## Finding the biaxial strain in the (010) plane that gives TiSi2 (Fddd) a desired mean nearest-neighbour distance

The question addressed here is at which biaxial strain in the (010) plane the mean nearest-neighbour distance of TiSi2 (Fddd) reaches 2.4648 Å, within 0.0030 Å, and it is answered by PET-MAD-S 1.6 calculations in UPET. Calculations are available only at -2.4, -1.6, -0.8 and 0 %, so the answer can be given only in terms of these settings.

The first run, at 0 %, gives 2.5187 Å. It is established that stretching a crystal usually moves its atoms apart. As the value found up to this point is too high, the search continued at -1.6 %, where the calculation gave 2.4818 Å. A linear estimate based on the last two runs puts the target near -2.34 %. Since the closest setting available is -2.4 %, the run is made there, with a result of 2.4633 Å. This meets the target: at -2.4 % the value is 2.4633 Å, reached after three runs in total.

The runs described above are collected in the table below, in the order in which they were carried out.

| strain (%) | mean nearest-neighbour distance (Å) |
|---|---|
| 0 | 2.5187 |
| -1.6 | 2.4818 |
| -2.4 | 2.4633 |